The question is which of 12 films with (110) faces that contain selenium has a surface energy of 0.282 J/m², within 0.030 J/m². The surface energy is calculated with PET-MAD-S 1.6 in UPET, one candidate at a time. The table below lists the mean nearest-neighbour distance of each candidate. These values come from earlier calculations.

```
candidate	crystal structure	film	mean nearest-neighbour distance (Å)
CdSe(110)	zinc blende	11.0 Å	2.61
ZrSnSe4(110)	Imma	5.4 Å	2.53
Pb4TeSe2S(110)	P4mm	12.3 Å	2.83
ZnBeSe2(110)	I-42d	7.8 Å	2.24
PdAsSe(110)	P2_13	12.9 Å	2.43
CuSe2(110)	Pnnm	7.9 Å	2.39
CdSn4Se5(110)	I4/m	13.2 Å	2.73
ZnSe2(110)	Pa-3	6.7 Å	2.43
BeSe(110)	zinc blende	10.9 Å	2.19
Ta4SeS(110)	P4mm	7.1 Å	2.59
Pb5Te4Se(110)	I4/mmm	9.6 Å	3.12
SnPb4Se5(110)	I4/mmm	6.1 Å	2.77
```

For films with (110) faces that contain selenium, earlier data link mean nearest-neighbour distance and surface energy in opposite directions. A larger mean nearest-neighbour distance mostly comes with a lower surface energy. The search follows this link.

Candidate one is CuSe2(110). Its calculated surface energy is 0.560 J/m². This lies above the target. Next is Ta4SeS(110), whose mean nearest-neighbour distance is larger, at 2.59 Å. Its result is 1.550 J/m². The result for Ta4SeS(110) moved away from the target, against the rule of thumb. So the mean nearest-neighbour distance is not all that counts. The search goes on. To bring the value down, the next candidate should have a larger mean nearest-neighbour distance. The choice is Pb5Te4Se(110), at 3.12 Å, which gives 0.267 J/m². The search is complete after three runs. This crystal meets the target.